### Matching a required formation energy within crystals that contain niobium

We calculate the formation energy of 12 crystals that contain niobium one by one with r2SCAN in the unnamed code until one lands within 0.0500 eV/atom of −1.4659 eV/atom. Earlier calculations supply the volume per atom for every candidate. The table collects these values.

| candidate | structure | volume per atom (Å³) |
|---|---|---|
| Hf2Nb3N5 | R-3m | 11.09 |
| HfNbO4 | R-3m | 10.54 |
| Nb4SeS3 | P-6m2 | 16.24 |
| TaNb2MoC2 | P3m1 | 13.60 |
| Nb2PtIrMo4 | Pm | 16.00 |
| TiNbCu | P4/nmm | 15.44 |
| TiTaNb2C4 | I-4m2 | 10.96 |
| Ta2NbCN2 | P-6m2 | 11.01 |
| ZrNb3Al2C2 | P3m1 | 15.16 |
| HfNbC2 | I4_1/amd | 11.82 |
| HfNb2WN4 | P-6m2 | 10.73 |
| TiTaNb2N4 | P3m1 | 10.36 |

Earlier results show a trend within crystals that contain niobium. A larger volume per atom mostly comes with a higher formation energy, which points to the next candidate.

First, HfNb2WN4 yields −1.0859 eV/atom. That is too high, so the next candidate has a smaller volume per atom: TiTaNb2N4, at 10.36 Å³. It gives −1.4371 eV/atom. That value meets the target, which identifies this crystal and ends the search.